**Search among crystals that contain silicon for a given minimum direct gap**

Which of 10 crystals that contain silicon has a minimum direct gap of 1.565 eV, within 0.200 eV? Runs with revTPSS in VASP 6.6.1 test one candidate at a time. Before these calculations, the structures had been relaxed with PBE. The candidates, with their known mean atomic mass:

| candidate | structure | mean atomic mass (u) |
|---|---|---|
| LaTaSi2O8 | I-4m2 | 42 |
| TiSiC2 | P6_3mc | 25 |
| TaInSi2O8 | I-4m2 | 40 |
| SiC | wurtzite | 20 |
| Mg2SiSnN4 | C2 | 31 |
| SiGe | zinc blende | 50 |
| Y2Si2O7 | C2/m | 31 |
| Si5Ge8Sn3 | Cm | 67 |
| La3Si2N3O4 | Immm | 48 |
| CaMgSi2O6 | C2/c | 22 |

For crystals that contain silicon, earlier results link mean atomic mass and minimum direct gap. A higher mean atomic mass mostly comes with a smaller minimum direct gap. The choice below follows this.

The search starts with Si5Ge8Sn3. Result: 0.148 eV. The last result is too low, so the search moves to a lower mean atomic mass. SiGe (50 u) gives 1.499 eV. This is the crystal we were looking for. No further candidate is needed.